The question here is which of 16 crystals of space group Amm2 has a formation energy of −1.7117 eV/atom, within 0.0900 eV/atom, where the formation energy is calculated with PBE in Quantum ESPRESSO one candidate at a time. For each candidate, the mean nearest-neighbour distance is known from earlier work, and the table below summarises it.

<table>
<tr><th>candidate</th><th>mean nearest-neighbour distance (Å)</th></tr>
<tr><td>CsPbBr3</td><td>3.18</td></tr>
<tr><td>WMoSi2Ge2</td><td>2.65</td></tr>
<tr><td>Mn2SeSO8</td><td>1.66</td></tr>
<tr><td>Zr2HfAl3Ni3</td><td>2.58</td></tr>
<tr><td>In4SbP3</td><td>2.62</td></tr>
<tr><td>Ti3CoPd2Ge3</td><td>2.49</td></tr>
<tr><td>MgCd2SnO4</td><td>2.07</td></tr>
<tr><td>Ti2Pb2SO5</td><td>2.05</td></tr>
<tr><td>BaSrPt2Sb6</td><td>2.87</td></tr>
<tr><td>CsLiTa2O6</td><td>2.02</td></tr>
<tr><td>TiTaSi4</td><td>2.52</td></tr>
<tr><td>PbZrO3</td><td>2.11</td></tr>
<tr><td>La4Se3S2O2</td><td>2.57</td></tr>
<tr><td>BaSrRu2O6</td><td>2.13</td></tr>
<tr><td>Zr3HfCN3</td><td>2.29</td></tr>
<tr><td>ScInN2</td><td>2.26</td></tr>
</table>

Earlier results for crystals of space group Amm2 show that those with a larger mean nearest-neighbour distance mostly have a higher formation energy, and this guides which candidate to try next.

For WMoSi2Ge2, the first candidate, the calculation yields −0.1966 eV/atom. The target lies below this value. The next crystal should have a smaller mean nearest-neighbour distance, and CsLiTa2O6, at 2.02 Å, is chosen. Its result is −2.5053 eV/atom. Drawing a straight line through the two latest results suggests a mean nearest-neighbour distance of roughly 2.24 Å. The closest remaining crystal is ScInN2, at 2.26 Å, which yields −0.7578 eV/atom. Fitting a straight line through the two most recent results gives a mean nearest-neighbour distance of about 2.13 Å, and the nearest remaining candidate, BaSrRu2O6 at 2.13 Å, yields −1.6970 eV/atom. This is the crystal we were looking for, so the search ends here, after four runs.